The mean nearest-neighbour distance of PbS (rock salt) should come to 2.9198 Å, within 0.0050 Å. Runs with PBEsol in Quantum ESPRESSO search for the pressure that gives it. The only available settings are 0, 2, 4 and 8 GPa.

Starting at 0 GPa gives 2.9488 Å. Because pressure usually brings the atoms closer together, a value that is too high points to 4 GPa as the next setting. It gives 2.8912 Å. The linear estimate from the last two runs is about 2.0 GPa, so the next run is at 2 GPa, the nearest setting: 2.9181 Å. The run at 2 GPa gives 2.9181 Å, which meets the target of 2.9198 Å.

Below are all runs from this page, in the order they were made.

| pressure (GPa) | mean nearest-neighbour distance (Å) |
|---|---|
| 0 | 2.9488 |
| 4 | 2.8912 |
| 2 | 2.9181 |